## Adjusting the thickness of a film with (001) faces to set the band gap of Na4SnS4 (P-42_1c)

Calculations with PBE in VASP were made to find at which thickness of a film with (001) faces the band gap of Na4SnS4 (P-42_1c) would come to 2.076 eV, with a tolerance of 0.005 eV. Only the settings 3.5, 7, 10.5 and 14 Å were open to calculation.

The first run, at 3.5 Å, gave 2.127 eV.

The first run used the extreme setting at one end of the available range, and its value was already too high. Only settings on one side of it could therefore bring the value down, and the next run used 10.5 Å, which gave 2.062 eV.

The target lay between the results at 3.5 Å and 10.5 Å, so the next run was made at 7 Å, between the two. It gave 2.077 eV.

Since the value was within the tolerance, the search concluded, having required three runs in all.